Here is the question. Which of these 11 crystals that contain cadmium has a band gap of 1.22 eV, within 0.10 eV? We calculate the band gap one candidate at a time, with r2SCAN in VASP. The geometries were fixed in advance. They had been relaxed with LDA. One thing is known in advance: the mean atomic mass. This table gives it for each candidate.

```
candidate      structure  mean atomic mass (u)
Mg3Cd5S8              Pm                  55.7
CdSiSb2             P3m1                  96.0
Cd3HgTe3S            R3m                 119.1
Cd3HgTe3S           Imm2                 119.1
MnCd4S5              R3m                  66.5
CdHg3Pb2Se3S3       P31m                 121.8
Mg3CdPb2O8          R-3m                  52.0
Cd2SnTeSe2        I4/mmm                 104.8
Cd3HgTe3S           Ima2                 119.1
Mg3ZnCd4S8            Pm                  52.8
MgZnCdO3              Cm                  41.7
```

Among crystals that contain cadmium, earlier results link the two properties. A higher mean atomic mass mostly comes with a smaller band gap. That guides the next choice.

We start with CdHg3Pb2Se3S3. The result is 0.00 eV. That is too low. So we want a crystal whose mean atomic mass is lower. We take MnCd4S5, with a mean atomic mass of 66.5 u. It gives 0.89 eV. A linear estimate from the last two points says the mean atomic mass should be about 46.0 u. The closest remaining candidate is MgZnCdO3, with 41.7 u. Its result is 1.26 eV. That is close enough to the target. This crystal is the one, and it took three runs to find.